Runs with r2SCAN in VASP are used to find the thickness of a hydrogen-capped film with (0001) faces at which Sn (P6_3/mmc) reaches an ionisation energy of 4.82 eV. A deviation of up to 0.03 eV is accepted. Calculations can be done for 3.8, 7.5, 15.1 and 22.6 Å and for no other setting.

A run at 3.8 Å comes first. It gives 5.06 eV. The first run at an extreme setting gave a value that was too high. This leaves settings on one side only. We therefore try 7.5 Å. The result is 4.81 eV. The tolerance is met, so the search ends. It took two runs in total.